### A target effective hole mass among crystals of three elements

Which of these 12 crystals of three elements has an effective hole mass of 3.74 mₑ, within 0.10 mₑ? We find out by calculating one candidate after another with mBEEF in VASP.

Here is the band gap of each candidate, known from earlier calculations:

| candidate | band gap (eV) |
|---|---|
| CaTiO3 (I4/mcm) | 2.7 |
| SrWS4 (I4_1/a) | 1.6 |
| LiGaSe2 (I-42d) | 2.8 |
| InSbF6 (R-3) | 3.8 |
| KInSe2 (R-3m) | 1.8 |
| Li4SnO4 (Cmcm) | 3.4 |
| MgV2O6 (C2/m) | 2.8 |
| BaSr2O3 (Cmcm) | 3.4 |
| ScPdAs (half-Heusler) | 0.6 |
| InAsF6 (R-3) | 4.0 |
| LaInSe3 (Pnma) | 1.3 |
| InPF6 (R-3) | 5.3 |

Earlier results on crystals of three elements link the two properties. Where the band gap is larger, the effective hole mass is mostly larger as well, and this guides which candidate to try.

1. The first run, for CaTiO3, gives 1.88 mₑ.
2. The value falls short. A larger band gap should help, so InAsF6, at 4.0 eV. It gives 4.09 mₑ.
3. On a straight line through the last two points, the target needs a band gap of roughly 3.8 eV. Nearest among those left: InSbF6, at 3.8 eV. It gives 3.77 mₑ.

That fits, so the search stops with this crystal after three runs.